Screening sodium-doped crystals for a target change in volume per atom

We searched among 13 sodium-doped crystals for one with a change in volume per atom of 0.73 %, within 0.10 %, calculating the change in volume per atom with PBEsol in the unnamed plane-wave code for one candidate at a time.

For each candidate, the distance to the site's neighbours obtained in earlier calculations is given in the table below.

| candidate | crystal structure | defect | mean distance to neighbours (Å) |
|---|---|---|---|
| WSi2 | I4/mmm | Na-doped, cell of 48 atoms | 2.658 |
| SrO2 | Cmcm | Na-doped, cell of 48 atoms | 2.542 |
| SnPb5Te4S2 | Pm | Na-doped, cell of 24 atoms | 3.088 |
| HfC | rock salt | Na-doped, cell of 32 atoms | 2.410 |
| LiTaO3 | R3c | Na-doped, cell of 40 atoms | 2.318 |
| AlN | wurtzite | Na-doped, cell of 48 atoms | 2.203 |
| SrSiO3 | cubic perovskite | Na-doped, cell of 40 atoms | 2.573 |
| KPd2O3 | R-3m | Na-doped, cell of 48 atoms | 2.631 |
| CaPbH4 | Pmn2_1 | Na-doped, cell of 24 atoms | 2.540 |
| CaMoO4 | I4_1/a | Na-doped, cell of 48 atoms | 2.495 |
| CuInS2 | I-42d | Na-doped, cell of 40 atoms | 2.627 |
| Sc4C3 | I-43d | Na-doped, cell of 28 atoms | 2.432 |
| GaCuHg2Se4 | I-42m | Na-doped, cell of 32 atoms | 2.720 |

Earlier results for sodium-doped crystals link a larger distance to the site's neighbours to a smaller change in volume per atom in most cases, and this tendency served as a guide in choosing among them. The first candidate, Na-doped KPd2O3, gives a change in volume per atom of -1.07 %. This is below the target, so we turned to a crystal with a smaller distance to the site's neighbours, namely Na-doped LiTaO3 (2.318 Å), which gives 2.07 %. A straight line through the last two results puts the target at a distance to the site's neighbours of about 2.452 Å. Of those left, Na-doped Sc4C3 comes nearest (2.432 Å), and it gives 0.09 %. Going by a linear estimate through the last two results, the target lies at a distance to the site's neighbours near 2.395 Å. Among the remaining crystals, Na-doped HfC is closest with 2.410 Å, and it gives 0.68 %. With agreement within the tolerance, this crystal is the one sought, found after four runs.